We calculate the minimum direct gap of 11 crystals of space group P-3m1 that contain sulfur with LDA in FLEUR, one candidate at a time, until one comes within 0.100 eV of 0.721 eV. Structure relaxation was done in an earlier step, using PBEsol.

To guide the choice, here is the known mean atomic mass of each candidate.

```
candidate  mean atomic mass (u)
Zr2SN2                     48.5
Mg2ZnS3                    35.0
La2SO2                     68.4
K2BaS2                     55.9
BaAg2S2                    83.4
Pb3Te2S                   151.5
BaLi2S2                    43.1
Hf2SN2                     83.4
Y2SO2                      48.4
BaNa2S2                    49.5
Pb3SeS2                   127.4
```

In earlier results for crystals of space group P-3m1 that contain sulfur, the minimum direct gap was mostly smaller where the mean atomic mass was higher. We use that to pick the next candidate.

For Pb3SeS2, the first candidate, we get 0.155 eV. Too low, so we pick a candidate with a lower mean atomic mass. BaAg2S2 has 83.4 u and gives 0.767 eV. Since the value is within the tolerance, this is the crystal the search was meant to find.